At which strain along [001] under uniaxial stress does the mean nearest-neighbour distance of CaFe2O4 (Cmcm) reach 2.020 Å, within 0.001 Å? Rigid-ion Morse calculations in LAMMPS are used to find out. Runs are available only at -1, 0, +1 and +2 %.

The search starts at +1 %, where the value is 2.024 Å. Because stretching a crystal usually moves its atoms apart, a value that is too high calls for a move toward -1 %. That run gives 2.014 Å.

From the last two runs, a straight line places the target at roughly +0.2 %, so the nearest available setting, 0 %, is run next and gives 2.020 Å. This is within the tolerance, and the search ends.